We look for a crystal with an electron affinity of 3.7 eV, within 0.1 eV, among 8 films that contain tellurium, calculating one candidate after another with PBE+D3 in GPAW 26.7.0. The structures used here come from an earlier relaxation with PBE, a different method from the one used for the values. For each candidate, the band gap has already been calculated. Those values are as follows.

| candidate | crystal structure | film | band gap (eV) |
|---|---|---|---|
| MgZnCdTe3(11-20) | P3m1 | 4.5 Å | 2.32 |
| CdHgTeSe(11-20) | R3m | 9.1 Å | 1.01 |
| CsKTe3(110) | Cmc2_1 | 20.8 Å | 0.57 |
| CdTe(110) | zinc blende | 14.0 Å | 1.15 |
| Cd2TeSe(11-20) | P3m1 | 9.1 Å | 1.46 |
| Zn2TeSe(11-20) | P3m1 | 8.4 Å | 1.85 |
| ZnCdTe2(11-20) | P3m1 | 6.7 Å | 1.93 |
| Ga2Te3(010) | Cc | 19.3 Å | 0.59 |

Previous results for films that contain tellurium suggest a useful rule: where the band gap is larger, the electron affinity is mostly smaller. The search makes use of this.

We start with Ga2Te3(010), which gives 4.0 eV. The last result is too high. Going to a larger band gap means CdTe(110), with 1.15 eV, and its result is 4.1 eV. The result for CdTe(110) moved away from the target, against the rule of thumb, so the band gap is not all that counts. The search goes on. Since the value is above the target, a crystal with a larger band gap comes next. ZnCdTe2(11-20), whose band gap is 1.93 eV, yields 3.5 eV. A straight line through the last two results puts the target at a band gap of about 1.67 eV. The nearest of the remaining candidates is Zn2TeSe(11-20), at 1.85 eV, and it gives 3.7 eV. That settles it: this is the crystal that meets the target of 3.7 eV.